Goal: find the strain along [100] under uniaxial stress at which Sr2HfTiO6 (P4/mmm) has a uniaxial stress of 1.341 GPa, within 0.300 GPa. We use PBEsol calculations in Quantum ESPRESSO 7.5. The data set covers -1, -0.5, +0.5 and +1 % and no other settings.

The search begins at +1 %, with a result of 2.568 GPa. Because more stretching needs more tensile stress, a value that is too high calls for a move to +0.5 %. The run with +0.5 % gives 1.286 GPa. This is close enough to 1.341 GPa. The search is complete. The runs can be interpolated. This puts exactly 1.341 GPa at about +0.521 %.